Calculations with PBE in VASP 6.6.1 are used to determine the biaxial strain in the (001) plane at which the volume per atom of YTaO4 (P2/c) equals 12.600 Å³, within 0.020 Å³. Calculations are available only at the following settings: -0.8, 0, +0.8 and +1.6 %.

Run 1 is made at +1.6 % and gives 12.878 Å³. It is known that stretching a crystal usually gives it more volume. As the value was too high, the search moved to 0 %, and the result was 12.597 Å³. This is within the tolerance, and the search was stopped after two runs.